### Screening crystals of three elements for a given effective electron mass

Here 9 crystals of three elements are screened for an effective electron mass of 0.45 mₑ, within 0.02 mₑ. The effective electron mass of each candidate is computed separately with PBE+D3 in GPAW 26.7.0. The geometries used here come from an earlier relaxation with PBEsol.

Earlier calculations give the minimum direct gap of every candidate. These values are collected in the table below.

```
candidate	minimum direct gap (eV)
Ca3AsCl3 (Pm-3m)	1.8
ZnCdTe2 (R3m)	0.8
Si3N2O3 (Cmc2_1)	3.3
Al2AsP (R3m)	2.3
Si2N2O (Cmc2_1)	5.1
Cd4SeS3 (P3m1)	0.8
Zn2TeSe (P3m1)	0.6
Si3CO8 (C2)	6.0
B2SbAs (R3m)	1.5
```

Earlier results for crystals of three elements show that those with a larger minimum direct gap mostly have a larger effective electron mass. This guides the choice of candidates. The first candidate is Si3CO8. Its effective electron mass comes out as 0.65 mₑ. Since the result is too high, Si3N2O3 is chosen next for its smaller minimum direct gap of 3.3 eV. It yields 0.59 mₑ. The result is above the target. The next candidate, Ca3AsCl3, has a smaller minimum direct gap of 1.8 eV and gives 0.44 mₑ. With this result, the target of 0.45 mₑ is met within the tolerance. The crystal sought has thus been found.